For VMoSe2S2 (P-6m2), the biaxial strain in the (0001) plane is sought at which the maximum atomic spin moment equals 0.85 μB to within 0.01 μB. The runs use PBE+D3(BJ) in VASP 6.6.1. Calculations can be done at 0, +0.8, +1.6 and +2.4 % and at no other setting.

The search begins at 0 %, with a result of 0.78 μB. A value that is too low at the outermost setting leaves a single direction open. The search therefore continues with +1.6 % and obtains 0.85 μB. This agrees with 0.85 μB to within the tolerance, and the search is complete.